Searching crystals with the Heusler structure that contain tin for a wanted Fermi velocity

The task is to pick, from 11 crystals with the Heusler structure that contain tin, one with a Fermi velocity of 10.64 ×10⁵ m/s, allowing 0.30 ×10⁵ m/s either way. The Fermi velocity of each candidate is calculated with PBEsol in GPAW, one at a time. We begin with what earlier calculations tell us: the volume per atom of every candidate, shown in the table below.

| candidate | volume per atom (Å³) |
|---|---|
| CdAg2Sn | 19.613 |
| Ni2CuSn | 12.821 |
| Ag2PdSn | 17.323 |
| Cu2AuSn | 15.477 |
| Ni2AgSn | 14.085 |
| CuAu2Sn | 17.362 |
| Ni2AuSn | 14.280 |
| HfNi2Sn | 14.888 |
| MgNi2Sn | 14.099 |
| CoNi2Sn | 12.571 |
| NiCu2Sn | 13.374 |

A useful guide here comes from earlier results for crystals with the Heusler structure that contain tin. In these, a larger volume per atom is mostly found together with a higher Fermi velocity, and we chose candidates accordingly.

1. Our first choice is HfNi2Sn, with a calculated Fermi velocity of 4.03 ×10⁵ m/s.
2. We need to bring the value up, so the next crystal should have a larger volume per atom. We pick CdAg2Sn (19.613 Å³) and get 10.75 ×10⁵ m/s.

This is the crystal we were looking for, so the search ends here after two runs.